We seek the share of Cl replaced by Br at which YTaCl8 (P2) has a density of 3.860 g/cm³, to within 0.070 g/cm³, and we use PBE+D3(BJ) in GPAW 26.7.0 to find it. We can run the calculation only at 0, 37.5, 50, 87.5 and 100 %.

The search opens with a run at 50 %. It yields 3.999 g/cm³. The value exceeds the target, and one point alone gives no direction. We therefore run at 87.5 % and find 4.483 g/cm³. The last two runs, joined by a straight line, point to roughly 39 %. We choose 37.5 %, the nearest available setting, and find 3.827 g/cm³. The value falls within the tolerance, which concludes the search.